### Search over thickness of a film with (11-20) faces for a target mean nearest-neighbour distance in TaP (WC type)

Calculations with PBE in GPAW 26.7.0 were used to determine at which thickness of a film with (11-20) faces the mean nearest-neighbour distance of TaP (WC type) comes to 2.5052 Å, within 0.0010 Å. Runs are available at 6.6, 8.3, 10 and 11.6 Å and at no other settings, which means the setting in question can only be one of these.

The search begins at 6.6 Å, where the result is 2.4808 Å. The first run sat at one end of the available settings, and its value came out too low. That left settings on one side only, so the search moved to 10 Å, which gave 2.5050 Å. This satisfies the tolerance, and the search is complete.